Out of 10 crystals of space group R3m, the goal is one with a mean nearest-neighbour distance of 2.01 Å, within 0.02 Å. Candidates are calculated one after another with PBE+D3(BJ) in CP2K.

For each candidate the mean atomic mass is already available:

| candidate | mean atomic mass (u) |
|---|---|
| Zn2BiBr | 104.9 |
| InGaZnO4 | 44.8 |
| MgCd4O5 | 55.4 |
| AlAgAu5Sn | 154.8 |
| GaInSb2 | 107.0 |
| InBSbP | 69.6 |
| Al2GaIn2As5 | 72.8 |
| Al2Ga3As4P | 59.4 |
| Al2TeSe | 65.1 |
| InTe | 121.2 |

Looking at earlier results for crystals of space group R3m, the ones with a higher mean atomic mass mostly show a larger mean nearest-neighbour distance, so the mean atomic mass serves as a guide in the choice.

I started with AlAgAu5Sn, which gives 2.76 Å. We are above the target, so I chose Al2Ga3As4P, which has a lower mean atomic mass (59.4 u). The calculation gives 2.43 Å. To bring the value down, the next candidate needs a lower mean atomic mass. That is InGaZnO4, with 44.8 u, which gives 2.01 Å. So this crystal is the one, found after three runs.